### Tuning the in-plane stress of Nb4AlTe8 (F-43m) through the biaxial strain in the (111) plane

Calculations with PBEsol in VASP 6.6.1 locate the biaxial strain in the (111) plane at which the in-plane stress of Nb4AlTe8 (F-43m) comes to 2.192 GPa, accepting a deviation of 0.300 GPa. We compute this quantity only at -3, -1.5, +1.5 and +3 %.

The first run, at +1.5 %, gives 1.485 GPa. So far the value is too low. The known trend that more stretching needs more tensile stress points toward +3 %, and the run there produces 3.107 GPa. The neighbouring settings +1.5 % and +3 % bracket the target of 2.192 GPa, yet both results lie outside the tolerance. Setting +1.5 % comes closest at 1.485 GPa. Linear interpolation between the two places the target near +2.2 %.